The task was to find which of 9 films with (110) faces had an electron affinity of 3.450 eV, within 0.030 eV. The electron affinity was calculated with HSE06 in VASP for one candidate at a time. All structures used here had first been relaxed with PBE. The table below gives the band gap for each candidate, taken from calculations made earlier.

```json
[
  {"candidate": "AlSb(110)", "crystal structure": "zinc blende", "film": "11.0 Å", "band gap (eV)": 1.19},
  {"candidate": "PbS(110)", "crystal structure": "rock salt", "film": "4.2 Å", "band gap (eV)": 2.49},
  {"candidate": "LiCdAs(110)", "crystal structure": "half-Heusler", "film": "6.7 Å", "band gap (eV)": 1.19},
  {"candidate": "SiGeSn2(110)", "crystal structure": "Imm2", "film": "12.4 Å, H-capped", "band gap (eV)": 1.14},
  {"candidate": "MgSnPb4S6(110)", "crystal structure": "P2/m", "film": "10.8 Å", "band gap (eV)": 1.18},
  {"candidate": "GaN(110)", "crystal structure": "zinc blende", "film": "4.8 Å", "band gap (eV)": 2.31},
  {"candidate": "Ge(110)", "crystal structure": "diamond", "film": "18.3 Å, H-capped", "band gap (eV)": 0.93},
  {"candidate": "ZnSnSb2(110)", "crystal structure": "I-42d", "film": "6.8 Å", "band gap (eV)": 0.33},
  {"candidate": "HfSiTe4(110)", "crystal structure": "Cmc2_1", "film": "3.8 Å", "band gap (eV)": 2.16}
]
```

Previous results for films with (110) faces pointed to a smaller electron affinity in those with a larger band gap, and this served as the guide for the search.

The calculation for the first candidate, LiCdAs(110), gave 3.515 eV.

Since the value was too high, the next candidate had a larger band gap. This was HfSiTe4(110), with a band gap of 2.16 eV, and it gave 3.438 eV.

This was the crystal we had been looking for, and the search ended there.